Question: which biaxial strain in the (001) plane gives Si5Ge (I-4m2) a volume per atom of 20.82 Å³, to within 0.03 Å³? Runs with GPAW 26.7.0 at the PBE level settle it. The possible settings are -2.25, -1.5, -0.75 and 0 %, and no others.

At 0 %, the starting value is 21.02 Å³. With the value too high and given that stretching a crystal usually gives it more volume, the search continues at −1.5 %: 20.62 Å³. A linear estimate from the last two runs puts the target at about −0.75 %, so we run the closest setting, −0.75 %, and get 20.82 Å³. The target, 20.82 Å³, is met within tolerance, and the search ends.